# A target surface energy among films with (001) faces that contain oxygen

This search covers 9 films with (001) faces that contain oxygen. The goal is a surface energy of 2.0 J/m², within 0.1 J/m². Each candidate is calculated in turn with SevenNet-l3i5 in SevenNet. Earlier calculations give the mean nearest-neighbour distance for every candidate. They are listed here.

```
candidate     crystal structure    film  mean nearest-neighbour distance (Å)
MgZnO2(001)            I4_1/amd   4.3 Å                               2.1280
Ta2O5(001)                 C2/c   5.4 Å                               1.8432
HfSiO4(001)              P2_1/c   7.5 Å                               1.7977
HfGeO4(001)              I4_1/a   5.2 Å                               1.8469
Sr2TiO4(001)             I4/mmm  18.8 Å                               2.1395
SiO2(001)              P4_12_12   8.8 Å                               1.5973
NbAlO4(001)                C2/m  12.4 Å                               1.8825
Ba2HfO4(001)             I4/mmm   6.8 Å                               2.3212
Mg4ZnO5(001)               Immm  22.6 Å                               2.0982
```

Earlier results for films with (001) faces that contain oxygen show a trend. Those with a larger mean nearest-neighbour distance mostly have a lower surface energy. This trend guides the choice of candidates. First, HfSiO4(001) is calculated. It gives 1.1 J/m². The value is too low. The next crystal, SiO2(001), has a smaller mean nearest-neighbour distance of 1.5973 Å. The result is 1.9 J/m². This crystal meets the target. No further candidates were checked.